One candidate at a time, the density of states near the Fermi level of 13 crystals of space group Pmmm is calculated with WC in SIESTA 5.4.2 until one lies within 0.040 states/eV per atom of 1.000 states/eV per atom. From earlier calculations, the volumes per atom of the candidates are as follows.

```
candidate,volume per atom (Å³)
HfNi2W,14.0
NiCuRu2,12.3
MoSnO4F2,15.4
MnFeCoNi,10.5
ZrTi2TaSi4,15.5
FeCoNiPd,11.9
Ti2CdPb,19.2
ZrTi3Si4,15.2
Na6CS,26.7
NiRhRu2,12.9
FePd3,14.0
Ta2AgAu,17.1
HfRu2W,15.7
```

For crystals of space group Pmmm, earlier results point to a link: a larger volume per atom usually comes with a lower density of states near the Fermi level. The search uses this as a guide.

The search opens with NiRhRu2, which gives 1.377 states/eV per atom. Too high. Next comes Ta2AgAu, whose volume per atom is larger, at 17.1 Å³, and its result is 0.760 states/eV per atom. Linear estimation from the last two results suggests a volume per atom of about 15.5 Å³. With 15.5 Å³, ZrTi2TaSi4 is the nearest candidate left. It yields 0.571 states/eV per atom. Contrary to expectation, the value for ZrTi2TaSi4 is further from the target, showing that the volume per atom is not the only factor. The search continues from here. With the result too low, HfNi2W is chosen for its smaller volume per atom of 14.0 Å³. It yields 0.962 states/eV per atom. Thus the crystal being looked for is found after four runs.